I looked for the pressure at which CdS (zinc blende) has a mean nearest-neighbour distance of 2.512 Å, within 0.001 Å. The runs used PBEsol in GPAW. The calculations can only be done at 0, 0.5, 1 and 2 GPa, so those are the values to pick from.

At 0 GPa, the result was 2.519 Å. The value so far is too high. We know that pressure usually brings the atoms closer together. So I tried 0.5 GPa next. It gives 2.512 Å. This lies within the tolerance of the target. The search took two runs.